Calculations with MACE-MPA-0 in MACE 0.3.16 are used to find which of 9 crystals of space group Pm has a minimum optical phonon frequency of 16.7 cm⁻¹. Candidates are taken one by one, and a deviation of up to 3.0 cm⁻¹ is accepted.

The bulk modulus of each candidate is known from earlier calculations:

<table>
<tr><th>candidate</th><th>bulk modulus (GPa)</th></tr>
<tr><td>Ni3RuSiGe3</td><td>141.1</td></tr>
<tr><td>Hg8Te3Se2S3</td><td>39.5</td></tr>
<tr><td>Nb7NiSi8</td><td>175.6</td></tr>
<tr><td>Mg2Al2GaInO8</td><td>162.9</td></tr>
<tr><td>GaB2AsN4</td><td>181.0</td></tr>
<tr><td>Mg8Te3Se2S3</td><td>45.6</td></tr>
<tr><td>Fe3Ni5</td><td>179.7</td></tr>
<tr><td>LaGd3O6</td><td>116.4</td></tr>
<tr><td>TiCo2PtSi4</td><td>154.1</td></tr>
</table>

For crystals of space group Pm, earlier results show that the minimum optical phonon frequency is mostly higher where the bulk modulus is higher. This helps in choosing which candidate to try.

For a start, Fe3Ni5 is taken. Its minimum optical phonon frequency is 90.5 cm⁻¹. The value lies above the target, so the next candidate needs a lower bulk modulus. Hg8Te3Se2S3, with 39.5 GPa, gives 18.1 cm⁻¹. The result meets the target value 16.7 cm⁻¹. This crystal is the one sought, found after two runs.